### Search over biaxial strain in the (11-20) plane for a chosen density of WO3 (P6/mmm)

Using PET-MAD-S 1.6 in UPET 0.3.1, I search for the biaxial strain in the (11-20) plane that gives WO3 (P6/mmm) a density of 6.31 g/cm³, with a tolerance of 0.03 g/cm³. Only the following settings can be used for a run: -2.4, -1.2, 0, +1.2 and +2.4 %.

Starting at 0 %, I get 6.46 g/cm³. At this point the result was too high. It is known that stretching a crystal usually lowers its density, so the next run used +2.4 % and gave 6.20 g/cm³. From the last two runs, a linear estimate gives roughly +1.4 %. I use +1.2 %, as close as the settings allow, and get 6.33 g/cm³. This result is close enough to the target of 6.31 g/cm³, and I end the search after three runs.